### ZrGeO4 (I4_1/a): maximum zone-centre phonon frequency without LO shift against biaxial strain in the (001) plane

Question: at which biaxial strain in the (001) plane does the maximum zone-centre phonon frequency without LO shift of ZrGeO4 (I4_1/a) reach 802 cm⁻¹, within 2 cm⁻¹? We answer this with HSE06 calculations in the unnamed code. Runs are only possible at -1.5, -0.75, 0, +0.75 and +1.5 %.

We start at 0 %. The result is 807 cm⁻¹. Too high so far. We do not yet know which way to move, so we test +0.75 %. This gives 796 cm⁻¹. 0 % and +0.75 % are neighbours among the available settings. Their results bracket the target of 802 cm⁻¹. Neither result is close enough. The better of the two is 0 %, which gives 807 cm⁻¹. On a straight line between them, the target would sit at about +0.34 %.